## Which biaxial strain in the (100) plane gives Si3GeO8 (C2/m) the minimum direct gap I wanted

At what biaxial strain in the (100) plane does Si3GeO8 (C2/m) reach a minimum direct gap of 3.231 eV, within 0.010 eV? I worked it out with PBE calculations in SIESTA 5.4.2. The only settings I can do runs at are -0.5, 0, +0.5 and +1 %.

First I tried 0 %. That gives 3.126 eV.

This is below the target, but one run isn't enough to know where to go, so the second run was at −0.5 %, giving 3.224 eV. That falls inside the tolerance, and the search took two runs in total.